The biaxial strain in the (100) plane at which the density of RbRu2Ge2 (Fddd) reaches 6.496 g/cm³, within 0.008 g/cm³, was sought by calculations at the PBE level with GPAW. No runs can be carried out except at -2, -1, 0, +1 and +2 %.

The search was started at 0 %. The result was 6.454 g/cm³. A value that is too low has been obtained up to this point. Since stretching a crystal usually lowers its density, the setting -1 % is selected next, and the result is 6.494 g/cm³. The target of 6.496 g/cm³ is thus met within the tolerance, and the search is ended after two runs.